Finding the biaxial strain in the (0001) plane that gives SiSn3C2 (P3m1) a set mean nearest-neighbour distance

rVV10 calculations in the unnamed code are used to find the biaxial strain in the (0001) plane at which SiSn3C2 (P3m1) has a mean nearest-neighbour distance of 2.1499 Å, to within 0.0010 Å. Only the settings -2.4, -1.2, 0, +1.2 and +2.4 % are open for runs.

Run 1 at 0 % yields 2.1557 Å. Current value: too high. It is known that stretching a crystal usually moves its atoms apart. This points to -1.2 % as the next setting, and it gives 2.1502 Å. This is within the tolerance, so the search ends.